Calculations with SevenNet-l3i5, performed in SevenNet 0.13.0, were used to establish at which biaxial strain in the (100) plane the density of HfWMo2N4 (P2/m) came to 12.02 g/cm³ within a tolerance of 0.01 g/cm³. The calculations were restricted to 0, +0.5, +1 and +1.5 %, and no other settings were available.

At +1 %, the initial calculation yielded 11.89 g/cm³.

The current value was too low, and because stretching a crystal usually lowers its density, the search turned to the side this implied. At 0 % the result was 12.02 g/cm³.

This value satisfied the tolerance set for the target, and the search finished after two runs in total.